**Which strain along [010] under uniaxial stress gives the wanted minimum direct gap for ScAlO3 (C2/m)**

Question: at which strain along [010] under uniaxial stress does the minimum direct gap of ScAlO3 (C2/m) come to 3.868 eV, within 0.009 eV? I answer it with PBE calculations in VASP. I have no settings other than -3, -2, -1 and 0 % to work with.

Starting point 0 %. Result: 4.051 eV.

I started at one end of the available settings and the value was too high. Every remaining setting lies on one side. With -2 % the value is 3.932 eV.

A linear estimate gives about -3.1 %. I take -3 %, the nearest setting, and get 3.864 eV.

That is within the tolerance, so I stop here.